The aim was to find the biaxial strain in the (11-20) plane at which the mean nearest-neighbour distance of GaAlN2 (P3m1) reached 1.8887 Å, within 0.0020 Å. Calculations with r2SCAN in the unnamed plane-wave code were used to answer this. Calculations could be carried out only at -3, -2, -1 and 0 %.

At 0 %, the first run gave 1.9057 Å.

The run left the value too high. As stretching a crystal usually moves its atoms apart, the setting was moved to -2 %, and the result was 1.8847 Å.

The target lay between the results at -2 % and 0 %, so the next run was made at -1 %, between the two. It gave 1.8947 Å.

No available setting met the tolerance. Settings -2 % and -1 % were neighbours whose results bracketed the target of 1.8887 Å, yet both fell outside the tolerance. The closest result, 1.8847 Å, came from -2 %. Linear interpolation between them placed the target at about -1.6 %.

Each run from the steps above appears in the table below, listed in the order of execution.

```
strain (%),mean nearest-neighbour distance (Å)
0,1.9057
-2,1.8847
-1,1.8947
```